**Picking one of the crystals that contain scandium by its band gap**

The target was a band gap of 0.7 eV, within 0.1 eV, and the candidates were 10 crystals that contain scandium. I calculated them one at a time with PBEsol in Quantum ESPRESSO 7.5. The crystal structures had been relaxed with PBE before these calculations.

The mean atomic mass of each candidate was already known and is listed below.

| candidate | structure | mean atomic mass (u) |
|---|---|---|
| YScAlInO6 | R3 | 37 |
| YSc2InN4 | Pmm2 | 44 |
| Y3Sc3GaN7 | R3m | 41 |
| Sc2GaInN4 | P3m1 | 41 |
| YScInN3 | P-3m1 | 48 |
| YScF6 | P-3m1 | 31 |
| ScAl2N3 | Cc | 23 |
| Sc2NbPbO6 | R32 | 49 |
| Y2Sc3N5 | I4/mmm | 38 |
| ScGaAu2Se4 | P-3m1 | 103 |

I relied on a trend seen in earlier results for crystals that contain scandium: a higher mean atomic mass mostly came with a smaller band gap.

The first candidate was YScInN3, and its band gap came out as 0.5 eV. The result was below the target, so the next candidate needed a lower mean atomic mass. I chose YSc2InN4 (44 u), which gave 0.7 eV. Since that was close enough to 0.7 eV, this crystal was the one sought.